# A screen of crystals that contain lutetium for a chosen mean nearest-neighbour distance

We search 15 crystals that contain lutetium for a mean nearest-neighbour distance of 2.7774 Å, within 0.0600 Å, and calculate the mean nearest-neighbour distance for one candidate at a time with PET-MAD-S 1.6 in UPET.

Before the search, we collect the known mean atomic mass of every candidate in a table.

\begin{tabular}{lr}
\hline
candidate & mean atomic mass (u) \\
\hline
LuTe (rock salt) & 151 \\
NaLuO2 (R-3m) & 57 \\
LuB6 (Pm-3m) & 34 \\
LuScAs2 (P4/mmm) & 92 \\
LuNb4AgO12 (P-1) & 47 \\
LuN (rock salt) & 94 \\
LuMg (WC type) & 100 \\
LuZrNbAl (Pmm2) & 97 \\
BaLu2Hf (P-6m2) & 166 \\
LuSbPNF2 (Pm) & 63 \\
Lu2Y (R-3m) & 146 \\
Lu2Y2N3F3 (Pm) & 63 \\
Lu2Si2O7 (C2/m) & 47 \\
LuScTa2Se8 (Cm) & 101 \\
LuAuGe (P6\_3mc) & 148 \\
\hline
\end{tabular}

Earlier results show a trend for crystals that contain lutetium. When their mean atomic mass is higher, their mean nearest-neighbour distance is mostly larger as well, so I let this guide the choice.

The first candidate is BaLu2Hf, and its mean nearest-neighbour distance is 3.2679 Å.

This is above the target, so we pick a crystal with a lower mean atomic mass next: Lu2Y, with a mean atomic mass of 146 u. It gives 3.4214 Å.

The result for Lu2Y moves away from the target, against the rule of thumb, so the mean atomic mass is not all that counts. We continue the search. Because the result is too high, we move to a lower mean atomic mass and choose LuZrNbAl (97 u). Its result is 3.0025 Å.

Since the last value is too high, the next candidate is LuScAs2, with a lower mean atomic mass of 92 u. We obtain 2.7846 Å.

That is close enough to 2.7774 Å, and the search ends with this crystal.